The aim of this search is to find the biaxial strain in the (0001) plane at which the strain normal to the plane of Ta2Nb2WC5 (R-3m) reaches -1.52 %, within 0.20 %. The question is answered with r2SCAN calculations in VASP 6.6.1. It should be kept in mind that the runs are restricted to the settings -2, -1, +1 and +2 %.

The first calculation, at -1 %, gives 0.82 %.

A crystal that is stretched in a plane usually gets thinner across it, as is known from physics. With the current value too high, this fixes the side on which the next setting lies, and +2 % was therefore run. Its result was -1.48 %.

With this result the target of -1.52 % is met within the tolerance, and the search ends.